# Tuning the volume per atom of CuPtTe2 (P4/mmm) through the share of Te replaced by S

The aim of this part of the work was to locate the share of Te replaced by S for which the volume per atom of CuPtTe2 (P4/mmm) equals 15.312 Å³ within a tolerance of 0.300 Å³. The calculations were carried out with r2SCAN in the unnamed plane-wave code. Since runs are possible only at 0, 25, 50, 75 and 100 %, the answer is restricted to these values.

The first calculation, at 50 %, gives 18.269 Å³.

Being too high, this result called for a second run to establish the direction of change. At 0 %, we obtain 20.988 Å³.

The previous step took the value further from the target, and the next calculation was therefore made at 75 %, on the other side. It yields 16.661 Å³.

A straight line through the last two results reaches the target at about 98 %. The nearest available setting is 100 %, which gives 15.222 Å³.

This value lies within the tolerance, so the search was complete after four runs.